# The biaxial strain in the (001) plane at which CeTe (rock salt) attains a prescribed strain normal to the plane

At which biaxial strain in the (001) plane does CeTe (rock salt) reach a strain normal to the plane of 0.024 %, within 0.006 %? This is answered with PBEsol calculations in VASP. Only the settings -1.5, -0.75, +0.75 and +1.5 % are available for calculation.

Starting at +1.5 %, the result is -0.067 %.

The search has so far given a value that is too low. We used the fact that a crystal that is stretched in a plane usually gets thinner across it to choose the next setting. That setting is +0.75 %. The result is -0.040 %.

A linear estimate gives about -1.03 %. The nearest setting that can be used is -0.75 %. It gives 0.021 %.

The deviation from 0.024 % is within the tolerance. In total, the search took three runs.